Wanted is the share of Ga replaced by In at which the lattice parameter b of GaAlN2 (Cm) comes to 9.951 Å, give or take 0.030 Å. The answer comes from calculations with PBE in the unnamed code. Results can be obtained at 0, 33.3, 66.7 and 100 % only.

The first run is at 33.3 % and gives 9.685 Å. This is too low. One run does not show which way to go, so a second run follows at 0 %. It gives 9.512 Å. A straight line through the last two runs reaches the target near 85 %. The nearest available setting is 100 %, which gives 10.020 Å. Since the target falls between the values at 33.3 % and 100 %, a run at 66.7 % follows. It gives 9.850 Å. The target 9.951 Å is bracketed by two neighbouring settings, 66.7 % and 100 %. Both results lie outside the tolerance. So no setting is found. The closest is 100 %, which gives 10.020 Å. Linear interpolation suggests about 86 %.